Goal: a lattice parameter b of 4.16 Å (within 0.01 Å) for BiSCl (Pnma), reached by changing the share of Cl replaced by I. Calculations were done with PBE+D3(BJ) in CP2K. The possible settings were 0, 25, 50, 75 and 100 %, and runs were restricted to these.

A first run was made at 0 % and gave 4.02 Å. After the first run at the end of the range gave too low a value, the only settings left were on one side of it. We ran 25 % next. The result was 4.07 Å. A straight line through the last two runs reached the target at about 70 %. The nearest available setting was 75 %, which gave 4.16 Å. The value was within the tolerance, so we stopped after three runs.